Screening point defects in crystals that contain magnesium for a target maximum gap near the Fermi level

Problem: find a crystal among 14 point defects in crystals that contain magnesium with a maximum gap near the Fermi level of 1.512 eV, within 0.200 eV. Method: calculate the maximum gap near the Fermi level with HSE06 in VASP, candidate by candidate.

For each candidate the distance to the site's neighbours is already known from earlier calculations:

| candidate | crystal structure | defect | mean distance to neighbours (Å) |
|---|---|---|---|
| Mg2PN3 | Cmc2_1 | 25% As | 1.7792 |
| Mg2AlAgS4 | I-42m | Fe-doped, cell of 64 atoms | 2.3881 |
| Li2Mg2BiAs | P-4m2 | 25% Sn | 2.8317 |
| Mg2Si2AsP3 | C2 | Bi-doped, cell of 64 atoms | 2.6879 |
| MgZnO2 | I-42d | 25% Li, +0.75% biaxial strain in the (001) plane | 2.0065 |
| MgTe | wurtzite | Co-doped, cell of 48 atoms | 2.6712 |
| MgO | rock salt | Be-doped, cell of 54 atoms | 2.1088 |
| MgGeO3 | R-3 | 16.7% S | 2.5179 |
| BaMgF4 | Cmc2_1 | 12.5% Cl | 2.4503 |
| MgAl2O4 | spinel | 12.5% Se | 2.3408 |
| Mg8SiGe3 | Pm-3m | P-doped, cell of 24 atoms | 2.7746 |
| Mg2C3 | Pnnm | 16.7% O | 1.9921 |
| MgSe | zinc blende | Bi-doped, cell of 54 atoms | 2.8137 |
| MgCu2GeTe4 | I-42m | 25% As | 2.4358 |

The choice is guided by earlier results for point defects in crystals that contain magnesium, in which a larger distance to the site's neighbours mostly comes with a smaller maximum gap near the Fermi level.

We begin with P-doped Mg8SiGe3. Its maximum gap near the Fermi level comes out as 0.289 eV. Too low. A smaller distance to the site's neighbours should help, so the next candidate is MgGeO3 with 16.7% S, with a distance to the site's neighbours of 2.5179 Å. It gives 4.525 eV. The linear estimate from the last two results is a distance to the site's neighbours of about 2.7005 Å. Of the crystals left, Bi-doped Mg2Si2AsP3, at 2.6879 Å, is nearest, and it gives 1.770 eV. We can now state the result of the search. Based on what has been computed and on the rule that directed the choices, the distance to the site's neighbours we are looking for lies between 2.6879 Å and 2.7746 Å. No untried candidate falls within these limits. The closest result remains that of Bi-doped Mg2Si2AsP3, at 1.770 eV.